This search looks for the thickness of a film with (111) faces that brings the mean nearest-neighbour distance of Ir2P (antifluorite) to 2.3784 Å, to within 0.0009 Å, using PET-OMAD-S calculations in UPET. Runs are available only at the following settings: 6.5, 9.7, 12.9 and 16.1 Å.

At 12.9 Å, the first run yields 2.3763 Å. This is too low, and one run does not show which way to go. A second run at 16.1 Å gives 2.3788 Å. This value is close enough to the target, and the search stops here.